This search determines the biaxial strain in the (001) plane that gives Sc2FeBiO6 (Cm) a band gap of 0.974 eV within 0.009 eV. Each run is a PBEsol calculation in VASP 6.6.1. No runs can be made at settings other than -2, -1, 0, +1 and +2 %.

Starting at 0 %, the result is 1.068 eV.

This is above the target, and one run does not show which direction lowers it, so a second run is made at -2 %. It gives 1.158 eV.

Fitting a straight line to the last two results puts the target near +2.1 %. The run is made at +2 %, the nearest available setting, giving 0.980 eV.

The value falls inside the tolerance, which ends the search.